### Dependence of the electron affinity of InSb (wurtzite) on thickness of a film with (10-10) faces

Sought: the thickness of a film with (10-10) faces that gives InSb (wurtzite) an electron affinity of 3.412 eV ± 0.020 eV. Method: HSE06+D3(BJ). Program: VASP. All structures had been relaxed with PBEsol before these calculations. Calculations are available only at 4, 8, 12 and 15.9 Å.

At 8 Å, the calculation yields 3.666 eV. The result lies above the target. To find out which way the value moves, a run at 4 Å is made, giving 3.399 eV. The deviation from the target 3.412 eV is within the tolerance, so the search stops here.